## A set elastic constant C12 sought among crystals of space group R3c

Goal: among 11 crystals of space group R3c, a crystal with an elastic constant C12 of 135.9 GPa (within 4.0 GPa). Each candidate was run singly with SevenNet-l3i5 in SevenNet. The table below records the volume per atom of the candidates, taken from earlier calculations.

```
candidate  volume per atom (Å³)
HfZnO3                     11.9
TiAlO3                      9.7
GdGaO3                     11.8
RuBiO3                     12.8
AlInO3                     10.6
TiIrO3                     10.8
HfMnO3                     12.3
ScInO3                     12.6
Cu3AsSe3                   20.2
ZnSiO3                      8.7
PbGeO3                     11.8
```

The next candidate was chosen using earlier results for crystals of space group R3c, in which a larger volume per atom mostly came with a lower elastic constant C12.

Started with TiAlO3, which gave 183.5 GPa. To bring the value down toward the target, a larger volume per atom was tried: GdGaO3, at 11.8 Å³, which gave 144.3 GPa. Linear estimate from the last two results: target at a volume per atom of about 12.3 Å³. Closest remaining candidate was HfMnO3 (12.3 Å³). Result: 137.7 GPa. Its result lay within the tolerance, so this was the crystal looked for. The search ended after three runs.